# Which biaxial strain in the (0001) plane gives Hf3NbN4 (R-3m) the volume per atom we want?

For Hf3NbN4 (R-3m), which biaxial strain in the (0001) plane gives a volume per atom of 11.48 Å³, within 0.02 Å³? I find out by running RPBE calculations in SIESTA 5.4.2. I can only run the calculations at -3, -2, -1 and 0 %, so the answer must be picked from these settings.

I begin with -1 %, which yields 11.61 Å³. The value so far is too high. Since stretching a crystal usually gives it more volume, I know which side to search on, and I try -2 % next. It gives 11.48 Å³. This is within the tolerance of the target, so I stop here after two runs.